### Crystals of three elements: screening by minimum direct gap

Goal: find, among 12 crystals of three elements, a crystal whose minimum direct gap is 4.4 eV within 0.1 eV. Calculations use rSCAN in VASP 6.6.1, one candidate at a time. The table below collects the mean nearest-neighbour distance of each candidate, known from previous calculations.

<table>
<tr><th>candidate</th><th>mean nearest-neighbour distance (Å)</th></tr>
<tr><td>YAlO3 (R3m)</td><td>2.00</td></tr>
<tr><td>Sc2AlN3 (P-3m1)</td><td>2.16</td></tr>
<tr><td>Zr3HfO8 (P-4m2)</td><td>2.07</td></tr>
<tr><td>Ga2InAs3 (P3m1)</td><td>2.48</td></tr>
<tr><td>HfSnO4 (Cmmm)</td><td>2.07</td></tr>
<tr><td>Li5TaO5 (C2/m)</td><td>1.96</td></tr>
<tr><td>AlPO4 (P3_221)</td><td>1.56</td></tr>
<tr><td>TiRuTe (half-Heusler)</td><td>2.64</td></tr>
<tr><td>Ga3As2P (P3m1)</td><td>2.41</td></tr>
<tr><td>KLaS2 (R-3m)</td><td>3.00</td></tr>
<tr><td>ZnCdSe2 (P3m1)</td><td>2.51</td></tr>
<tr><td>LaScO3 (P3m1)</td><td>2.19</td></tr>
</table>

Within crystals of three elements, earlier results mostly pair a larger mean nearest-neighbour distance with a smaller minimum direct gap. The selection follows this. The search starts with Ga3As2P, whose minimum direct gap comes out at 1.2 eV. Since this falls short, a candidate with a smaller mean nearest-neighbour distance is chosen: AlPO4 (1.56 Å), which returns 6.6 eV. The linear estimate from the last two results is a mean nearest-neighbour distance of about 1.91 Å. Of the crystals left, Li5TaO5, at 1.96 Å, is nearest, and it gives 4.4 eV. That matches the target within tolerance, and the search ends with this crystal.